### Which of the crystals with the zinc-blende structure has the desired minimum direct gap

The target is a minimum direct gap of 1.6 eV, with a tolerance of 0.2 eV, and the candidates are 14 crystals with the zinc-blende structure. Their minimum direct gap is calculated one by one with G0W0@PBEsol in VASP. The crystal structures used here had been relaxed beforehand with PBEsol.

The following table gives the mean atomic mass of each candidate, which is known beforehand.

```
candidate  mean atomic mass (u)
BN                         12.4
BP                         20.9
BaO                        76.7
HfC                        95.3
AlN                        20.5
BeSe                       44.0
CuCl                       49.5
TiGe                       60.2
CdS                        72.2
CuI                        95.2
PbSe                      143.1
BSb                        66.3
GeC                        42.3
BeTe                       68.3
```

For crystals with the zinc-blende structure, it is known from earlier results that the mean atomic mass and the minimum direct gap mostly move in opposite directions: those with a higher mean atomic mass tend to have a smaller minimum direct gap. This served as a guide in choosing.

The first candidate is BN, and its minimum direct gap comes out as 11.1 eV. As this is above the target, the next candidate is PbSe, whose mean atomic mass of 143.1 u is higher. Its calculation yields 1.6 eV. This value meets the target within the tolerance, so this crystal is the one being looked for.